Aim: among 9 crystals that contain germanium, find one with a minimum direct gap of 0.74 eV (tolerance 0.06 eV). Each candidate is calculated in turn with r2SCAN, using GPAW 26.7.0. Volume per atom for each candidate, from earlier calculations:

| candidate | structure | volume per atom (Å³) |
|---|---|---|
| Si2GeC | I-42d | 14.99 |
| Hf4GeSn3 | P-43m | 32.89 |
| SiGe | Pmma | 21.47 |
| SrGeTeS6 | P312 | 24.93 |
| SiGeO4 | F-43m | 19.03 |
| Si6Ge5C | Cm | 19.13 |
| Si2GeC5 | Cm | 9.53 |
| Si2GeSn | Pmm2 | 24.10 |
| LiAlGe | half-Heusler | 17.88 |

Guide for the search: among crystals that contain germanium, the volume per atom and the minimum direct gap have mostly moved in opposite directions in earlier results, a larger volume per atom going with a smaller minimum direct gap.

The first crystal calculated is Si2GeC5, giving 2.05 eV. Going to a larger volume per atom because the value is too high: Si2GeC, volume per atom 14.99 Å³, result 0.76 eV. This crystal meets the target of 0.74 eV. Search ended after two runs.